## Selecting films with (11-20) faces by their ionisation energy

We looked for an ionisation energy of 4.669 eV, within 0.040 eV, among 12 films with (11-20) faces. One candidate at a time was calculated with LDA in VASP 6.6.1. Before these calculations, the structures were relaxed with PBE, which is a different method. The table below lists the band gap of each candidate, taken from earlier calculations.

| candidate | crystal structure | film | band gap (eV) |
|---|---|---|---|
| Cs2RbNaI4(11-20) | – | 11 Å, Na at the surface | 3.13 |
| Cs2RbKI4(11-20) | – | 11 Å, K at the surface | 3.22 |
| SiPb(11-20) | wurtzite | 4.4 Å | 0.41 |
| Ga2AsN(11-20) | R3m | 7.3 Å | 0.44 |
| B2PN(11-20) | R3m | 5.8 Å | 1.09 |
| Al2CS(11-20) | P3m1 | 3.5 Å | 1.73 |
| Pb2PF(11-20) | R-3m | 4.2 Å | 1.02 |
| Mg2AsI(11-20) | R3m | 4.4 Å | 1.78 |
| Cd3SeS2(11-20) | P3m1 | 6.4 Å | 1.51 |
| Al2InP3(11-20) | P3m1 | 8.0 Å | 1.37 |
| Si3Sn(11-20) | R3m | 12.2 Å, H-capped | 0.82 |
| Bi(11-20) | R-3m | 6.9 Å | 0.15 |

In earlier results for films with (11-20) faces, crystals whose band gap is larger mostly have a higher ionisation energy. We rely on this trend when selecting candidates.

1. We started with SiPb(11-20), which gave 4.933 eV.
2. Since the value was above the target, we chose a crystal with a smaller band gap. The choice was Bi(11-20), at 0.15 eV, which gave 4.693 eV.

It is therefore the crystal that was looked for. The search required two runs.